Formation energy of Al3GaO6 (R3) as a function of share of Al replaced by In

Task: find the share of Al replaced by In at which Al3GaO6 (R3) has a formation energy of −2.8679 eV/atom, give or take 0.0600 eV/atom. Each run uses vdW-DF-cx in SIESTA 5.4.2. We can only run the calculations at 0, 33.3, 66.7 and 100 %.

Run one, at 66.7 %, returns −2.1248 eV/atom. The value is above the target. To find out which way to move, we add a run at 0 %. This gives −2.9004 eV/atom. That is close enough to −2.8679 eV/atom. The search stops after two runs. Between the runs, interpolation gives about 2.8 % for exactly −2.8679 eV/atom.